The aim here is to find the strain along [001] under uniaxial stress at which VW2MoS8 (Pmm2) attains a transverse strain of 0.179 %, to within 0.030 %. The answer comes from calculations with PBE+D3(BJ), run in VASP 6.6.1. Within this study, a crystal can be computed at -2, -1, +1 and +2 % only.

An initial run is made at +1 %, and it gives -0.163 %.

It is well established that a crystal that is stretched in one direction usually shrinks across it. As the current result was too low, the setting -1 % was the sensible next choice, and it returned 0.173 %. With this result inside the tolerance, the search is complete after two runs.